At which pressure does the transverse speed of sound of ZrInCu2 (Heusler) come to 2.634 km/s, within 0.008 km/s? This was determined from PBEsol calculations in VASP. Runs can only be performed at the following settings: 0, 2, 4, 6 and 8 GPa.

The initial run was done at 0 GPa and yields 2.538 km/s. 2 GPa was taken next, giving 2.587 km/s. This follows because the first run, made at an extreme setting, was too low, so only settings on one side were left. The linear estimate based on the last two points is about 3.9 GPa. Since 4 GPa is the nearest setting that can be used, it was run next and yields 2.629 km/s. That lies within the tolerance, and no further runs were needed.

All runs described above are listed below in the order in which they were carried out.

```
pressure (GPa)  transverse speed of sound (km/s)
0                                          2.538
2                                          2.587
4                                          2.629
```